# Na3Sb (P6_3/mmc): choosing the thickness of a film with (0001) faces to obtain a given electron affinity

The question is at which thickness of a film with (0001) faces the electron affinity of Na3Sb (P6_3/mmc) reaches 2.042 eV, to within 0.004 eV. Calculations with GPAW at the HSE06@PBE level are used to answer it. Structural relaxation had been carried out in advance with r2SCAN. Calculations are, however, available only at 4.8, 9.5, 14.3 and 19.1 Å, so the answer must be drawn from these settings alone.

At 14.3 Å, the calculation yields 2.058 eV. The result lies above the target, but one run cannot indicate the direction to move. A second run at 19.1 Å gives 2.084 eV. Since the previous step led away from the target, the setting is taken to 9.5 Å on the other side, where the result is 2.041 eV. The target of 2.042 eV is thereby met to within the tolerance, and the search stops here.

A complete record of the runs, in the order made, is given in the table below.

| thickness (Å) | electron affinity (eV) |
|---|---|
| 14.3 | 2.058 |
| 19.1 | 2.084 |
| 9.5 | 2.041 |